We want the strain along [010] under uniaxial stress at which the mean nearest-neighbour distance of Li7Sn2 (Cmmm) reaches 2.721 Å, within 0.001 Å. PET-OMAD-S calculations in UPET answer this. Our data set gives results at 0, +0.5, +1 and +1.5 % only.

We begin with +1 %. This gives 2.726 Å. Our current result is too high. Because stretching a crystal usually moves its atoms apart, we choose 0 % next. That run gives 2.715 Å.

Fit a straight line to the last two points. It predicts the target at about +0.55 %. At +0.5 %, the nearest setting, we obtain 2.720 Å. We are within the tolerance now, and the search stops after three runs.